# Searching among crystals of space group R3m for a set value of minimum optical phonon frequency

We look for a crystal among 11 crystals of space group R3m whose minimum optical phonon frequency is 123.6 cm⁻¹, to within 2.0 cm⁻¹. Each candidate is calculated in turn, using Stillinger-Weber in LAMMPS. Each candidate's mean atomic mass is already known. The table below shows these values.

| candidate | mean atomic mass (u) |
|---|---|
| Cd3Hg2Se3S2 | 104 |
| Zn7Se2S5 | 55 |
| ZnHg6Te6Se | 151 |
| ZnHg7Te5Se3 | 147 |
| ZnCd4Te4Se | 110 |
| Zn2TeSe | 84 |
| Zn3Hg2Se4S | 95 |
| CdHg4Te5 | 155 |
| Hg7Se2S5 | 123 |
| Zn3CdSeS3 | 60 |
| Cd7Se2S5 | 79 |

Earlier results indicate a rule for crystals of space group R3m. Those with a higher mean atomic mass mostly show a lower minimum optical phonon frequency. The search relies on this rule.

We start with ZnHg7Te5Se3. The calculation gives 14.8 cm⁻¹. The target is higher than this result. A candidate with a lower mean atomic mass is therefore chosen. Zn3CdSeS3, at 60 u, gives 124.8 cm⁻¹. The tolerance is met by this crystal. The search took two runs in total.